**A search among crystals of space group P-6m2 for a prescribed Debye temperature**

Which of 10 crystals of space group P-6m2 has a Debye temperature of 349.8 K, within 10.0 K? The candidates are calculated one by one with SevenNet-0 in SevenNet 0.13.0.

The following table lists the volume per atom of the candidates, taken from earlier calculations.

| candidate | volume per atom (Å³) |
|---|---|
| RbHgCO3F | 15.91 |
| Hf2V | 19.54 |
| Ta2W3C5 | 11.06 |
| Ti2V | 15.85 |
| VWC2 | 9.89 |
| AlGaIn2O6 | 11.62 |
| InCu2Sb | 19.33 |
| Mg4ZnNi3O8 | 11.46 |
| Zr2V | 20.21 |
| NbCo6Mo | 11.85 |

The choice is guided by earlier results for crystals of space group P-6m2, in which those with a larger volume per atom mostly have a lower Debye temperature.

The search begins with Mg4ZnNi3O8, which gives 435.2 K. The result lies above the target. Moving to a larger volume per atom, the next candidate is Ti2V, at 15.85 Å³, and it gives 256.4 K. As the value falls short of the target, the next candidate is chosen with a smaller volume per atom. This is NbCo6Mo (11.85 Å³), which yields 346.3 K. This identifies the crystal sought, after three runs.